## Crystals of space group C2/m screened by formation energy

The question was which of 14 crystals of space group C2/m had a formation energy of -1.3325 eV/atom, within 0.0500 eV/atom. It was answered by PBE calculations in GPAW 26.7.0, one candidate after another.

For each candidate, the mean nearest-neighbour distance from earlier calculations is given here.

```
candidate   mean nearest-neighbour distance (Å)
KPS3                                       2.30
NaCu3Ru2S6                                 2.24
Ge5Se3S2                                   2.74
Hf5NbN6                                    2.24
Na2LiCo3O6                                 2.02
Sn5Te4Se                                   3.12
WMoSi4                                     2.61
Si4C                                       2.14
HfTa4NbC4                                  2.20
CdCu2SnO4                                  1.94
CsLi2AuS2                                  2.53
RbAu3S2                                    2.52
Hf3GeO8                                    2.00
Pt2RuTe6                                   2.67
```

Candidates were chosen using a trend seen in earlier results for crystals of space group C2/m, where a larger mean nearest-neighbour distance mostly came with a higher formation energy.

First, KPS3 was calculated, giving -0.6790 eV/atom. The result was above the target, and the next candidate was chosen with a smaller mean nearest-neighbour distance. This was Na2LiCo3O6 (2.02 Å), which gave -1.3311 eV/atom. The value was within the tolerance, so this crystal was taken as the result of the search.